Among 14 crystals of space group R3, one with a linear thermal expansion coefficient at 300 K of 7.2 ×10⁻⁶/K, within 0.5 ×10⁻⁶/K, is sought. Calculations with PET-OMAD-S in UPET are run one candidate at a time. For each candidate, earlier calculations provide the Debye temperature. These values are given in the table.

| candidate | elastic Debye temperature (K) |
|---|---|
| Co3IrSi4 | 496 |
| Ba2SrAl3Ge3H3 | 336 |
| Ru4Si3Ge | 440 |
| Ba2SrAl3Si3H3 | 386 |
| BaSr2Al3Si3H3 | 408 |
| Al3GaO6 | 858 |
| MgZnGe2O6 | 582 |
| MgCdGe2O6 | 532 |
| TiCd2SnO6 | 372 |
| Sr3Ga3SiGe2H3 | 332 |
| Ni4Si3Ge | 334 |
| Mg2TiSiO6 | 790 |
| NaLiNb2O6 | 428 |
| Sr3Ga3Si2GeH3 | 353 |

Among crystals of space group R3, a higher Debye temperature mostly goes with a smaller linear thermal expansion coefficient at 300 K. This follows from earlier results and guides the search. Sr3Ga3SiGe2H3 is the first candidate. It gives 19.0 ×10⁻⁶/K. The value exceeds the target. Mg2TiSiO6, whose Debye temperature is higher at 790 K, is calculated next. It gives 7.3 ×10⁻⁶/K. The result is close enough to the target of 7.2 ×10⁻⁶/K. This crystal is the answer, found after two runs.